Searching sheets that contain iodine for a chosen in-plane Young's modulus

This search runs through 10 sheets that contain iodine, one PBEsol calculation in the unnamed plane-wave code at a time, until an in-plane Young's modulus of 43 N/m, within 1 N/m, turns up.

Earlier work has calculated the mean nearest-neighbour distance for all candidates. The table lists them.

```
candidate  mean nearest-neighbour distance (Å)
Ba3ICl5                                  3.078
Pb3I5Cl                                  3.070
Cd3ICl5                                  2.663
PbICl                                    2.990
PbI2                                     3.214
Ba3SrI4F4                                2.855
BaIF                                     2.935
BaSrI2F2                                 2.824
SrIF                                     2.781
BaSr3I4F4                                2.798
```

Among sheets that contain iodine, a larger mean nearest-neighbour distance mostly goes with a lower in-plane Young's modulus, according to earlier results. The search uses this to pick its next candidate.

We begin with Pb3I5Cl, which gives 13 N/m. To raise the value, we try SrIF, with a mean nearest-neighbour distance of 2.781 Å, which is smaller. It returns 50 N/m. The last two results, joined by a straight line, suggest a mean nearest-neighbour distance of about 2.836 Å. Among those left, BaSrI2F2 (2.824 Å) fits best. Its result is 42 N/m. After three runs, BaSrI2F2 delivers 42 N/m and meets the target.